Target: minimum direct gap of LaLuMgO4 (I4mm) equal to 3.380 eV ± 0.004 eV, varying the pressure. Method: r2SCAN, run in VASP 6.6.1. The set of permitted settings is restricted to 0, 3, 6, 9 and 12 GPa.

The search begins at 9 GPa, where the value obtained is 3.399 eV.

Result above target, direction unknown. Second run at 3 GPa: 3.446 eV.

A straight line through the last two runs reaches the target at about 11.4 GPa. The nearest available setting is 12 GPa, which gives 3.378 eV.

The result lies within the tolerance, so the search ends here.